The Fermi velocity of FeCo (WC type) is to reach 2.36 ×10⁵ m/s, within 0.01 ×10⁵ m/s, by choice of the biaxial strain in the (0001) plane. Runs use PBE in VASP 6.6.1. The available settings are limited to -1.5, -1, -0.5 and 0 %.

First run at 0 %: 2.25 ×10⁵ m/s. The result of the first run, made at an end of the range, is too low. Only settings on one side are left, and −1 % comes next, giving 2.36 ×10⁵ m/s. The result is within the tolerance, and the search stops.